At which pressure does the lattice parameter b of Sr2CaF6 (Immm) reach 5.59 Å, within 0.02 Å? This is answered here by calculations with PBEsol in the unnamed code. For reference, the available settings are 0, 5, 10 and 15 GPa, and no others.

The first run, at 10 GPa, gives 5.47 Å.

The current value is too low. From physics, pressure usually shortens the lattice parameters, so the search steps to 5 GPa. This gives 5.55 Å.

The target is still ahead in the same direction. A run at 0 GPa gives 5.66 Å.

The search stops here with no setting found. The target of 5.59 Å falls between the results for the neighbouring settings 0 GPa and 5 GPa, but both miss the tolerance. The closest result is 5.55 Å, for 5 GPa. Between them, a straight line reaches the target at about 3.2 GPa.